Goal: find a crystal among 10 crystals of space group F-43m with a density of 2.608 g/cm³ ± 0.200 g/cm³. Each candidate gets its own PBE run in Quantum ESPRESSO. The candidates, with their mean atomic mass, which is known already:

```
candidate  mean atomic mass (u)
ZrSiO4                     30.6
AlNiCuAg                   64.3
VFeIrGe                    92.9
SrLiTiH6                   16.5
CaSO4                      22.7
CdFe4GeO8                  38.3
BaCaYAsO6                  43.7
BaLiTiH6                   22.0
CaLiTiH6                   11.2
BaCaYTaO6                  54.3
```

The choice leans on earlier results for crystals of space group F-43m, where a higher mean atomic mass has mostly meant a higher density.

Candidate 1 is SrLiTiH6, with a density of 2.186 g/cm³. The result is below the target, so the next candidate should have a higher mean atomic mass. BaLiTiH6 has 22.0 u and comes out at 2.657 g/cm³. So this crystal is the one, and no further candidates need checking.